### Selection among crystals that contain cadmium by mean nearest-neighbour distance

This section describes a search among 11 crystals that contain cadmium for one whose mean nearest-neighbour distance equals 2.5685 Å, within 0.0200 Å. Each candidate is calculated individually with r2SCAN in GPAW 26.7.0. Each candidate is listed below together with its mean atomic mass, which is already known.

```
candidate    structure  mean atomic mass (u)
Cd3PtTeSe3      P4/mmm                   112
CdZnS2            P3m1                    60
MgCdHgS3          P3m1                    72
Tl2CdGeTe4       I-42m                   138
CaZn6CdS8        P-42m                    50
MgIn4CdSe8       F-43m                    88
TaCd3       Cu3Au type                   130
Cd4SeS3           P3m1                    78
In2CdSnP4        I-42m                    73
LiGa2Cd           P2/m                    65
Cd2HgTe2Se       I-4m2                   127
```

Earlier results for crystals that contain cadmium show that those with a higher mean atomic mass mostly have a larger mean nearest-neighbour distance. This relation is used to guide the choice of candidates.

Starting with Cd3PtTeSe3, the result obtained is 2.8024 Å. This is too high, so a crystal with a lower mean atomic mass is chosen next: In2CdSnP4, with a mean atomic mass of 73 u. It gives 2.5348 Å. Fitting a straight line to the last two points gives a mean atomic mass of roughly 78 u for the target. Among the candidates left, Cd4SeS3, with 78 u, is closest. Its result is 2.5569 Å. The value agrees with the target of 2.5685 Å within the tolerance, so this crystal is the one being looked for.